I looked for the biaxial strain in the (001) plane that gives BAs (zinc blende) a volume per atom of 13.648 Å³, allowing 0.030 Å³ either way. The calculations use PBE in Quantum ESPRESSO 7.5. The available runs cover -2.4, -1.6, -0.8 and 0 % and nothing in between.

Starting at 0 %, I obtain 13.994 Å³. With the value too high, I used what is known from physics: stretching a crystal usually gives it more volume. That pointed me to -0.8 %, and the run gave 13.824 Å³. The linear estimate from the last two points is -1.63 %. I take -1.6 % as the nearest available setting. It gives 13.654 Å³. This result meets the target within the tolerance, and three runs were enough.